We searched 14 crystals that contain germanium for a density of 10.805 g/cm³ within 0.300 g/cm³, running PET-OMat-S in UPET on one candidate at a time.

The mean atomic mass was already known for each candidate and is listed below.

| candidate | structure | mean atomic mass (u) |
|---|---|---|
| Ge2SnTe3 | I4/mmm | 107.8 |
| Si14GeC | P3m1 | 29.9 |
| Pt2SiGe | P2_1/m | 122.7 |
| AuPtGe7Sn | P1 | 101.9 |
| Si3GeC2 | P3m1 | 30.2 |
| GePbSb2TeSe4 | Cm | 107.4 |
| ZrVCo6Ge5 | P-6m2 | 66.1 |
| Si7Ge | Pmm2 | 33.7 |
| La2CdAu4Ge | R-3m | 156.3 |
| SiGe5P8 | Pm | 45.6 |
| Ti3WSi2Ge2 | Pm | 66.1 |
| Si9Ge | I-4 | 32.5 |
| HfMnGe | P-62m | 102.0 |
| Ga2GeS4 | I-4m2 | 48.6 |

The choice was guided by earlier results for crystals that contain germanium: a higher mean atomic mass mostly went with a higher density. The first candidate was GePbSb2TeSe4, with a density of 5.886 g/cm³. To bring the value up, we picked La2CdAu4Ge, with a higher mean atomic mass of 156.3 u, and obtained 11.036 g/cm³. It met the target of 10.805 g/cm³, so no further crystals were examined.